The pressure that gives HfTi2SiO8 (Pmmm) a chosen lattice parameter c

At which pressure does the lattice parameter c of HfTi2SiO8 (Pmmm) reach 6.5760 Å? A deviation of 0.0040 Å is allowed. The runs use SevenNet-0 in SevenNet. The settings at which a calculation may be performed are restricted to 0, 2.5, 5 and 7.5 GPa.

The search begins at 0 GPa. There the value is 6.6070 Å. So far the result was too high. It is known that pressure usually shortens the lattice parameters. That pointed to 2.5 GPa as the next setting. The run gave 6.5772 Å. This result is within the tolerance. In total the search used two runs.